## Search over biaxial strain in the (0001) plane for a chosen density of GaI3O9 (P6_3)

For GaI3O9 (P6_3), the biaxial strain in the (0001) plane that gives a density of 4.817 g/cm³, within 0.008 g/cm³, is sought with PBE calculations in VASP 6.6.1. The search is limited to runs at 0, +1.2, +2.4 and +3.6 %.

Run one: 0 %, with 4.908 g/cm³. The current value is too high. As stretching a crystal usually lowers its density, the search steps to +2.4 % and obtains 4.812 g/cm³.

This is within tolerance of the target, 4.817 g/cm³, and the search ends after two runs. By interpolation, about +2.28 % would give exactly 4.817 g/cm³.